**Tuning the minimum direct gap of SnSiO4 (Cmmm) through the biaxial strain in the (100) plane**

Using CP2K at the PBE level, I search for the biaxial strain in the (100) plane that brings the minimum direct gap of SnSiO4 (Cmmm) to 1.811 eV, with a tolerance of 0.040 eV. The settings available to me were -4.5, -3, -1.5 and 0 %, and I have no results in between.

The initial run at 0 % gives a value of 1.543 eV. I began at an extreme of the setting range and obtained a value below the target. That left settings on one side only, and I continued with -3 %, which yielded 2.033 eV. Following a straight line through the last two runs, the target should lie near -1.6 %. The nearest available setting, -1.5 %, gives 1.790 eV. The result agrees with 1.811 eV within the tolerance, which concluded the search. In total I made three runs.